This search looks for the thickness of a film with (100) faces at which the work function of CaMnSi (P4/nmm) equals 3.42 eV, with a tolerance of 0.04 eV. The calculations are done with PBE in Quantum ESPRESSO. The accessible settings are limited to 3.9, 5.9, 7.9 and 9.8 Å.

At 7.9 Å, the starting point, the result is 3.30 eV. This is too low, and one run does not show which direction to take. A second run at 3.9 Å gives 2.67 eV. That step moved away from the target, so the search turns to 9.8 Å, on the opposite side. The result is 3.41 eV. This is within the tolerance, and the search ends.